Maximum zone-centre phonon frequency without LO shift of Mg5ZnTe6 (P-31m) as a function of strain along [0001] under uniaxial stress

For Mg5ZnTe6 (P-31m), the strain along [0001] under uniaxial stress is to be found at which the maximum zone-centre phonon frequency without LO shift equals 283.31 cm⁻¹ to within 1.00 cm⁻¹. The question is answered by calculations with PBEsol, using the unnamed plane-wave code. No settings other than -2, -1, 0, +1 and +2 % were considered in the calculations.

At 0 %, the first run yields 290.88 cm⁻¹.

The value is too high. Since one run does not show which way to go, a second run is made at -2 %. It gives 299.21 cm⁻¹.

A linear estimate through the last two results gives about +1.8 %. The closest available setting, +2 %, is used next and yields 277.32 cm⁻¹.

The last two runs, joined by a straight line, place the target at about +0.9 %. At +1 %, the nearest setting available, 283.68 cm⁻¹ is obtained.

This value lies within the tolerance, so the search was concluded after four runs.